This search looks for the pressure that gives Y2MgGeS6 (P-6m2) a lattice parameter c of 14.829 Å, within 0.040 Å. All runs use PBE in Quantum ESPRESSO. Calculations can be done for 0, 2, 4 and 8 GPa and for no other settings.

The first run is at 0 GPa. It gives 15.290 Å.

The value so far is too high. It is known that pressure usually shortens the lattice parameters. So the next setting is 4 GPa. It gives 14.803 Å. The value is within the tolerance. The target was 14.829 Å. Runs made: two runs.